At which share of Cd replaced by Mg does the band gap of CdO (wurtzite) come to 0.25 eV, within 0.06 eV? Calculations with AM05, carried out in SIESTA, are used to answer this. Calculations can be carried out only at the following settings: 0, 25, 50 and 75 %.

The initial calculation at 75 % yields 1.23 eV. The first run, at the extreme setting, gave a value that was too high, which leaves only one direction open. The run at 50 % comes next and yields 0.82 eV. Taking the last two runs and assuming a straight line, the target is expected near 15 %. The nearest possible setting is 25 %, and it gives 0.22 eV. The target is thus met within the tolerance, and the search concludes after three runs.